Looking among 11 crystals of space group C2/m for a minimum direct gap of 2.013 eV within 0.200 eV. Minimum direct gap is calculated for one candidate at a time, with PBEsol+D3(BJ) in GPAW. All structures had been relaxed with PBE+D3(BJ) before these calculations. Mean atomic mass is known for all candidates and listed here:

| candidate | mean atomic mass (u) |
|---|---|
| MgZnH4O4 | 16 |
| Li2P3 | 21 |
| CaMg2Cl6 | 33 |
| LiBiCl4 | 60 |
| Sb2S3 | 68 |
| InS | 73 |
| Mg2ZnCl6 | 36 |
| MgZnBr4 | 68 |
| SbBr3 | 90 |
| Bi2Sb4Te3Se6 | 117 |
| CdPTe3 | 105 |

In earlier results for crystals of space group C2/m, the minimum direct gap is mostly smaller when the mean atomic mass is higher. This is used to pick candidates. The first candidate, MgZnH4O4, gives 3.229 eV. To bring the result down, CaMg2Cl6 was tried, having a higher mean atomic mass of 33 u. It gives 4.960 eV. The result for CaMg2Cl6 goes the wrong way. Mean atomic mass does not decide everything. Search goes on. To bring the result down, SbBr3 was tried, having a higher mean atomic mass of 90 u. It gives 2.122 eV. This crystal meets the target of 2.013 eV within tolerance. Search ends.